## The band gap of crystals of space group P2_1/m and the search for a wanted value

The target is a band gap of 3.70 eV, with a tolerance of 0.20 eV, and the candidates are 13 crystals of space group P2_1/m. Their band gap is calculated one by one with PBE in GPAW. The crystal structures used here had been relaxed beforehand with PBEsol. The table below lists the candidates together with their mean atomic mass, which is already known.

| candidate | mean atomic mass (u) |
|---|---|
| BaZrAl2O6 | 38 |
| CoNiSiGe | 55 |
| ZrHfO4 | 56 |
| VCo2NiSi2 | 47 |
| Pb3TeSe2 | 151 |
| Hf2SiSn | 126 |
| BaHfAl2O6 | 47 |
| HfSiO4 | 45 |
| Si2GeN4 | 26 |
| MgSb2 | 89 |
| BaTiAl2O6 | 34 |
| ZrTiS4 | 45 |
| Co2NiPd | 71 |

For crystals of space group P2_1/m, it is known from earlier results that the mean atomic mass and the band gap mostly move in opposite directions: those with a higher mean atomic mass tend to have a smaller band gap. This served as a guide in choosing. Starting with BaHfAl2O6, the calculated band gap is 2.34 eV. This is too low, so a crystal with a lower mean atomic mass is tried next: Si2GeN4, whose mean atomic mass is 26 u. It gives 3.72 eV. With this result the search is complete: this crystal is the one that was looked for, and it took two runs to find it.